We search 8 crystals that contain magnesium for a bulk modulus of 38.0 GPa within 3.0 GPa, running PBE in SIESTA on one candidate after another. Earlier calculations give the formation energy of each candidate, as listed below.

| candidate | formation energy (eV/atom) |
|---|---|
| Mg3ZnO4 (Pm-3m) | -2.4445 |
| Mg3As2 (P-3m1) | -0.6192 |
| SrMg2Bi2 (P-3m1) | -0.6224 |
| Mg3P2 (P-3m1) | -0.6532 |
| Mg2AsH (P4/mmm) | -0.4127 |
| Mg3Bi2 (P-3m1) | -0.2073 |
| Mg3Sb2 (P-3m1) | -0.3607 |
| MgZnO2 (P-4m2) | -2.0676 |

Among crystals that contain magnesium, those with a higher formation energy mostly have a lower bulk modulus, according to earlier results. We use this to choose the next candidate.

First, Mg3P2 yields 60.0 GPa. Too high. The next choice is Mg3Bi2, with a higher formation energy of -0.2073 eV/atom, and it returns 39.3 GPa. The result lies within the tolerance, so this is the crystal we look for, found after two runs.